Target: an ionisation energy of 7.05 eV, within 0.10 eV, among 13 single layers. Calculations run one candidate at a time, with PBE0@PBE in GPAW. These calculations use structures previously relaxed with PBEsol.

Band gap of each candidate, from earlier calculations:

| candidate | band gap (eV) |
|---|---|
| BaIF | 6.1 |
| PbSe | 2.4 |
| BN | 6.3 |
| WMoS4 | 3.1 |
| PtSnSeS3 | 2.4 |
| PbTe | 2.2 |
| Sn3SO6 | 3.8 |
| PbCl2 | 4.7 |
| WS2 | 3.1 |
| HfPtSe4 | 1.3 |
| PtSnSe2S2 | 2.2 |
| PtSnS4 | 2.8 |
| MgCl2 | 8.2 |

Guide for the choice: in earlier results for single layers, band gap and ionisation energy mostly rise together, a larger band gap with a higher ionisation energy.

The search begins with BaIF, whose ionisation energy is 7.92 eV. That is too high, so the next candidate should have a smaller band gap: PbCl2, with 4.7 eV, which gives 8.29 eV. Contrary to the rule of thumb, PbCl2 moved away from the target, so the band gap is not all that matters. The search continues. Since the value is too high, PtSnS4 is tried next for its smaller band gap of 2.8 eV. It gives 7.05 eV. Found after three runs: this crystal is within the tolerance of the target value.